### Tuning the density of HfPtSe4 (P2/m) through the biaxial strain in the (100) plane

To find the biaxial strain in the (100) plane at which HfPtSe4 (P2/m) attains a density of 8.702 g/cm³, within 0.020 g/cm³, we performed a series of PET-OMat-S+D3(BJ) calculations with UPET. Since runs are possible only at -3, -1.5, 0, +1.5 and +3 %, the answer is restricted to these values.

We began at 0 %, where the calculation yields 8.436 g/cm³. It is known that stretching a crystal usually lowers its density. As the current result was too low, this pointed to -1.5 % as the next setting, and the run there gave 8.548 g/cm³. Drawing a straight line through the last two points suggests that the target is reached at roughly -3.6 %. At the nearest available setting, -3 %, the calculation yields 8.696 g/cm³. This is close enough to the target of 8.702 g/cm³ to fall within the tolerance, which ended the search.